Among 12 crystals with the rock-salt structure, one with a maximum zone-centre phonon frequency without LO shift of 366.9 cm⁻¹ (tolerance 10.0 cm⁻¹) is sought. Candidates are calculated one by one using PBEsol in VASP 6.6.1.

Starting point: volume per atom per candidate, from earlier calculations.

| candidate | volume per atom (Å³) |
|---|---|
| TiC | 9.9 |
| ScAs | 19.9 |
| NbP | 15.8 |
| CaTe | 31.3 |
| TaO | 11.0 |
| BaSe | 35.6 |
| YbTe | 30.2 |
| CaSe | 25.4 |
| SiC | 8.2 |
| ThN | 16.8 |
| CaS | 22.4 |
| FeTe | 18.9 |

Earlier results for crystals with the rock-salt structure show that those with a larger volume per atom mostly have a lower maximum zone-centre phonon frequency without LO shift. This guides the choice of candidates.

1. The search begins with BaSe, for which the result is 107.9 cm⁻¹.
2. The value falls short of the target. Next is FeTe, which has a smaller volume per atom (18.9 Å³). Result: 158.2 cm⁻¹.
3. Too low. Moving to a smaller volume per atom, SiC (8.2 Å³) is calculated and yields 422.0 cm⁻¹.
4. By a linear estimate the target corresponds to a volume per atom of about 10.4 Å³. The nearest remaining candidate, TiC (9.9 Å³), gives 539.3 cm⁻¹.
5. TiC deviates from the expected trend: its value moved away from the target. Volume per atom alone does not determine the outcome. Continuing. Since the result is above target, ThN is chosen for its larger volume per atom of 16.8 Å³. It gives 370.7 cm⁻¹.

This crystal meets the target, and no further candidates need to be checked.